This page records a search for the biaxial strain in the (010) plane that brings the minimum direct gap of Si2SnO6 (C2) to 3.346 eV (tolerance 0.008 eV), using PBE in GPAW. I have -2.4, -1.2, 0, +1.2 and +2.4 % to choose from when setting up runs, and nothing in between.

I started at −1.2 %, which gives 3.489 eV.
Too high so far. With only one point the direction is unclear, so the second run is at −2.4 %, giving 3.514 eV.
This went the wrong way, and the next run is at 0 % instead, with 3.454 eV.
Not far enough yet, so the next run is further along at +1.2 %, which gives 3.408 eV.
By a straight line through the two latest results the target lies at about +2.8 %. At +2.4 %, the closest available, I get 3.351 eV.
This meets the target of 3.346 eV within the tolerance, and I stopped after five runs.